The task is to find the biaxial strain in the (100) plane at which Si2GeSnC2 (Cm) has a mean nearest-neighbour distance of 2.0294 Å, to within 0.0010 Å. I use PBE in VASP 6.6.1 for the runs. Runs are possible at -1.5, -0.75, 0, +0.75 and +1.5 %, and at no settings outside this list.

The run at 0 % comes first and gives 2.0321 Å.

The value so far is too high. Since stretching a crystal usually moves its atoms apart, I moved to -0.75 %, which gave 2.0269 Å. No setting meets the target. Settings -0.75 % and 0 % are neighbours, and 2.0294 Å falls between their results, yet both miss by more than the tolerance. I report -0.75 % as the closest, at 2.0269 Å, and note that linear interpolation puts the target near -0.39 %.